### Dependence of the density of Rh (hcp) on pressure

At which pressure does the density of Rh (hcp) come to 12.512 g/cm³, within 0.010 g/cm³? This is determined from MEAM calculations carried out in LAMMPS. The set of settings at which runs are possible is limited to 0, 1.5, 3, 4.5 and 6 GPa.

At 0 GPa, the first calculation yields 12.444 g/cm³. The current value is too low. It is known that pressure raises the density. The search therefore moves to 3 GPa, which yields 12.580 g/cm³. Linear estimation from the last two results places the target near 1.5 GPa. The closest setting available is 1.5 GPa, where the value is 12.512 g/cm³. Since this is within the tolerance, the search terminates here, having required three runs.

All runs discussed in this section are summarised in the table below, in the order of execution.

| pressure (GPa) | density (g/cm³) |
|---|---|
| 0 | 12.444 |
| 3 | 12.580 |
| 1.5 | 12.512 |